# Screening crystals of space group R-3m that contain selenium for a given effective electron mass

Here is how I searched 8 crystals of space group R-3m that contain selenium for an effective electron mass of 0.20 mₑ, to within 0.01 mₑ. Each candidate was calculated separately with r2SCAN+D3(BJ) in VASP 6.6.1.

The table below lists the minimum direct gap of each candidate, which I took from earlier calculations.

```
candidate   minimum direct gap (eV)
Bi2Te2Se                      0.522
Sb2TeSe2                      0.580
As2Te2Se                      0.652
Bi2TeSe2                      0.994
Bi2Se3                        0.623
La2SeCl2F2                    3.070
P2Te2Se                       0.541
LiSbSe2                       0.856
```

For crystals of space group R-3m that contain selenium, previous results suggest that a larger minimum direct gap tends to mean a larger effective electron mass, and I picked candidates accordingly.

1. I started with Bi2Te2Se, whose effective electron mass came out at 0.11 mₑ.
2. That was too low. I tried LiSbSe2 next, with a minimum direct gap of 0.856 eV, which is larger, and found 0.20 mₑ.

So this is the crystal I was looking for, and I stopped after two runs.